The task is to find the biaxial strain in the (11-20) plane at which GaAs (wurtzite) has an effective electron mass of 0.035 mₑ, to within 0.005 mₑ. The calculations use r2SCAN in VASP 6.6.1. Our choice is restricted to -3, 0, +1.5 and +3 %, because these are the only settings at which a run can be done.

We start at 0 % and obtain 0.054 mₑ. That is too high, and from a single run we cannot tell which way to go. A second run at +3 % gives 0.032 mₑ. Since this lies within the tolerance, we stop here. An interpolation between the runs puts exactly 0.035 mₑ at roughly +2.59 %.